NiAgPt2Si4 (Pm): the biaxial strain in the (001) plane at which a target mean nearest-neighbour distance is reached

It is to be determined at which biaxial strain in the (001) plane a mean nearest-neighbour distance of 2.408 Å ± 0.001 Å is obtained for NiAgPt2Si4 (Pm). MACE-MPA-0 calculations are run in MACE for this. Runs may be carried out at -1.5, 0, +1.5 and +3 %, and at no other settings.

A starting run at 0 % yields 2.406 Å. It is known that stretching a crystal usually moves its atoms apart. With the current value too low, the search was therefore moved to +3 %, which gave 2.414 Å. The target lies between the results at 0 % and +3 %, so +1.5 % is tried next. It gives 2.411 Å. Between the neighbouring settings 0 % and +1.5 % the target of 2.408 Å is crossed, yet neither result falls within the tolerance. The best result, 2.406 Å, was obtained at 0 %. If a straight line is drawn between the two results, 2.408 Å is reached at about +0.6 %.